We seek the shear strain between [110] and [001] that brings the mean nearest-neighbour distance of Ge (diamond) to 2.4297 Å. The tolerance is 0.0010 Å. Calculations use Tersoff in LAMMPS. Calculations are available only at 0, +1.2, +2.4 and +3.6 %.

Run one uses 0 % and gives 2.4494 Å. The search began at an end of the available settings. That result exceeds the target. The next candidate is +1.2 %, on the only side left. It yields 2.4428 Å. A straight line through the last two runs reaches the target at about +3.6 %. The nearest available setting is +3.6 %. It gives 2.4294 Å. This is within the tolerance of the target, so the search stops.